We asked at which biaxial strain in the (110) plane the density of Sc3In2N5 (I4/mmm) reaches 6.01 g/cm³, to within 0.01 g/cm³, and answered this with PBEsol calculations in VASP. The setting can take only the values -0.75, 0, +0.75 and +1.5 %, and no other values were available for the calculations.

We started at 0 %, which gives 6.13 g/cm³. At this point the value is too high. It is known that stretching a crystal usually lowers its density. Following this, we chose +0.75 %, which gives 6.07 g/cm³.

The linear estimate based on the last two runs is about +1.50 %. At +1.5 %, the nearest setting available, the result is 6.01 g/cm³. With this, the target of 6.01 g/cm³ is met within the tolerance, and the search is finished after three runs.